Candidates from crystals of space group C222_1 for a given minimum direct gap

Question: which of 9 crystals of space group C222_1 has a minimum direct gap of 0.641 eV, within 0.100 eV? The minimum direct gap is calculated for one candidate at a time, with PBEsol in SIESTA. Listed here: formation energy for every candidate, taken from earlier calculations.

| candidate | formation energy (eV/atom) |
|---|---|
| Y3TaO7 | -3.6147 |
| LaSb3O9 | -1.3529 |
| Lu3TaO7 | -3.5335 |
| TaAl3O7 | -2.7051 |
| LaN3O9 | -0.7522 |
| LaAs3O9 | -1.4786 |
| LaP3O9 | -2.4459 |
| La3TaO7 | -3.5239 |
| Ga2InN3 | -0.5210 |

Choice of candidate uses a trend from earlier results: among crystals of space group C222_1, those with a higher formation energy mostly have a smaller minimum direct gap. Beginning with TaAl3O7 gives 2.906 eV. The result is above target. Next comes LaN3O9, whose formation energy is higher at -0.7522 eV/atom, and it gives 0.621 eV. Close enough to 0.641 eV, so this crystal is the answer. Stopped after two runs.